Finding the shear strain between [100] and [010] that gives Fe3NiB2 (Fmm2) the wanted mean nearest-neighbour distance

The aim is to find the shear strain between [100] and [010] at which Fe3NiB2 (Fmm2) reaches a mean nearest-neighbour distance of 2.1411 Å, to within 0.0007 Å. We use MACE-MPA-0 calculations, run in MACE. Calculations are only available at the following settings: 0, +1.2, +2.4 and +3.6 %.

To begin with, we calculate at 0 % and get 2.1456 Å. A first run at the outermost setting gave a value that was too high. The only way to go from there is toward the other end, so we tried +1.2 % next and got 2.1414 Å. That is within the tolerance, so the search stops here.